### Target mean nearest-neighbour distance within a set of crystals that contain tungsten

We look for a crystal among 12 crystals that contain tungsten with a mean nearest-neighbour distance of 2.5273 Å, to within 0.0080 Å. Each run covers one candidate, with r2SCAN+D3(BJ) in the unnamed code.

The mean atomic mass of each candidate is already known:

| candidate | structure | mean atomic mass (u) |
|---|---|---|
| WTeSe | P-6m2 | 130 |
| Nb2W2Se7S | P3m1 | 95 |
| Nb2WMoSe4S4 | Pm | 76 |
| WMoTe2S2 | Cm | 100 |
| TiW2SnS8 | C2/m | 66 |
| Ti2W2Te3S5 | Cm | 84 |
| WMo2S6 | Cm | 63 |
| ReW2MoS8 | Pm | 76 |
| W3MoTe4S4 | Pm | 107 |
| Zr2HfWO8 | P-4m2 | 56 |
| BaCaW2S8 | I-4 | 67 |
| WSeS | P-3m1 | 98 |

Earlier results show that for crystals that contain tungsten the mean atomic mass and the mean nearest-neighbour distance mostly rise together: a higher mean atomic mass, a larger mean nearest-neighbour distance. The choice follows this rule. The first calculation, for WTeSe, gives 2.6269 Å. Above target. The next candidate, W3MoTe4S4, has a lower mean atomic mass of 107 u and gives 2.5235 Å. The target of 2.5273 Å is met, and the search ends with this crystal.